Task: among 13 crystals that contain nickel, identify one whose entropy at 298 K is 40 J/(K·mol of atoms) to within 1 J/(K·mol of atoms). The entropy at 298 K is obtained with PET-OMAD-S calculations in UPET, one crystal at a time.

The following table lists the mean nearest-neighbour distance for each candidate, taken from earlier calculations.

```
candidate,mean nearest-neighbour distance (Å)
HfNi2Sn (Heusler),2.685
LuNiSb (half-Heusler),2.686
Al2NiOs (P4/mmm),2.544
NiRu3 (P-6m2),2.569
HfNiRuSi2 (I-4m2),2.425
NiP2 (Pa-3),2.211
NiAsSe (P2_13),2.397
LuNi2Sn (Heusler),2.735
Al4NiRh3 (Im-3m),2.555
NiAsS (P2_13),2.310
HfTiNi2Sn2 (P-4m2),2.574
Al4Ni3Pt (Im-3m),2.534
Mg4Ni3AgSb4 (P-43m),2.628
```

We are guided by earlier results for crystals that contain nickel: where the mean nearest-neighbour distance is larger, the entropy at 298 K is mostly higher as well. Candidate 1 is NiP2, with an entropy at 298 K of 20 J/(K·mol of atoms). The result is too low, so a crystal with a larger mean nearest-neighbour distance comes next: LuNiSb, with a mean nearest-neighbour distance of 2.686 Å. It gives 37 J/(K·mol of atoms). Below target, so the next candidate has a larger mean nearest-neighbour distance. This is LuNi2Sn, at 2.735 Å, giving 41 J/(K·mol of atoms). We have found the crystal matching 40 J/(K·mol of atoms), after three runs.